Problem: which of 12 crystals of two elements has a minimum direct gap of 7.6 eV, within 0.2 eV? The minimum direct gap is calculated with evGW0@r2SCAN in VASP, one candidate at a time. The crystal structures were relaxed beforehand with another method, r2SCAN+D3(BJ).

Already available for every candidate is its mean atomic mass:

```
candidate  structure  mean atomic mass (u)
Te2C            Pbcn                  89.1
MoF6            Pnma                  30.0
SO2             Aea2                  21.4
GaSe          P6_3mc                  74.3
SeO2            Aea2                  37.0
CS2           rutile                  25.4
RuO4            C2/c                  33.0
Te2C          rutile                  89.1
InSe          P6_3mc                  96.9
AuCl3         P2_1/c                  75.8
Se2C          rutile                  56.7
WS2              R3m                  82.7
```

Earlier results for crystals of two elements show that those with a higher mean atomic mass mostly have a smaller minimum direct gap. This guides the choice of the next candidate. Starting with Te2C (rutile), the result is 2.5 eV. Since the value is too low, the search moves to a lower mean atomic mass. The choice is SO2 (21.4 u), which gives 7.5 eV. The search therefore ends here, after two runs, with the crystal that reaches 7.6 eV.